To find where the lattice parameter c of Zr2HfGeO8 (P-4m2) equals 10.089 Å within 0.020 Å, we vary the pressure and calculate each setting with PET-OMAD-S+D3(BJ) in UPET. We compute this quantity only at 0, 4, 8, 12 and 16 GPa.

The first run, at 4 GPa, gives 10.319 Å. Because pressure usually shortens the lattice parameters and the present value is too high, we choose 12 GPa as the next setting. It gives 10.151 Å. A linear estimate from the last two runs puts the target near 15.0 GPa, so we run at 16 GPa, the closest available setting, and obtain 10.082 Å. The result meets the tolerance, and no further runs are needed.

The following table collects every run in the order we carried it out.

| pressure (GPa) | c (Å) |
|---|---|
| 4 | 10.319 |
| 12 | 10.151 |
| 16 | 10.082 |